This section searches 14 crystals that contain nitrogen for one with a bulk modulus of 364 GPa, within 8 GPa, calculating one candidate at a time with PBEsol in the unnamed code.

From earlier calculations, the volume per atom of every candidate is already known, as listed below.

| candidate | volume per atom (Å³) |
|---|---|
| NbN (rock salt) | 10.5 |
| Hf2N (P4_2/mnm) | 15.1 |
| Ti4AlN3 (P6_3/mmc) | 11.1 |
| LaWN3 (P4mm) | 12.8 |
| TaN (P6/mmm) | 11.3 |
| VN (P-6m2) | 8.3 |
| TaCuN2 (R-3m) | 12.2 |
| LuN (rock salt) | 13.0 |
| Ta2N (P-3m1) | 12.9 |
| PdCu3N (Pm-3m) | 11.2 |
| LaN (rock salt) | 18.1 |
| Ti3InN (Pm-3m) | 14.3 |
| ZrN (rock salt) | 11.8 |
| InN (zinc blende) | 15.5 |

Guiding the choice is a trend seen in earlier results for crystals that contain nitrogen: a larger volume per atom mostly goes with a lower bulk modulus.

Starting with Ti3InN, the calculation gives 168 GPa. For VN, chosen for its smaller volume per atom of 8.3 Å³ after a result that was too low, the calculation gives 361 GPa. Since the result falls within the tolerance of the target, this crystal is the answer and the search ends.